Calculations with MS2 in VASP determine at which biaxial strain in its plane the mean nearest-neighbour distance of MoTe2 (single layer) comes to 2.709 Å within 0.001 Å. The available settings are limited to -1, -0.5, 0, +0.5 and +1 %.

The search begins at 0 %, which gives 2.705 Å.

So far the result is too low. From physics, stretching a crystal usually moves its atoms apart. This points to +1 %, and the run gives 2.711 Å.

A straight line through the last two runs reaches the target at about +0.67 %. The nearest available setting is +0.5 %, which gives 2.708 Å.

This lies within the tolerance of the target, and the search ends here.